### Finding the pressure that gives Ba2ZrSnO6 (Fm-3m) a chosen minimum direct gap

For Ba2ZrSnO6 (Fm-3m), I searched for the pressure that gives a minimum direct gap of 5.19 eV within 0.01 eV, using calculations with r2SCAN+rVV10 in the unnamed plane-wave code. Only 0, 1.5, 3 and 4.5 GPa could be used as settings in my runs.

The first calculation was at 0 GPa, and the result was 4.95 eV. Since I had started at one end of the range and the result was too low, I could only move in one direction. I chose 1.5 GPa next, and it gave 5.06 eV.

The straight line through the two most recent points meets the target at about 3.3 GPa, so I chose 3 GPa as the nearest possible setting. This gave 5.16 eV. The value was getting closer but had not reached the target yet. I therefore tried 4.5 GPa, a bit further on, which gave 5.21 eV. So the search ended here. The settings 3 GPa and 4.5 GPa are next to each other, and their results bracket 5.19 eV without either being close enough. I report 4.5 GPa as the closest, with 5.21 eV. Drawing a straight line between the two results, I estimate that the target would be reached at about 3.9 GPa.

Here are all the runs described above, in the order in which I carried them out.

```
pressure (GPa)  minimum direct gap (eV)
0                                  4.95
1.5                                5.06
3                                  5.16
4.5                                5.21
```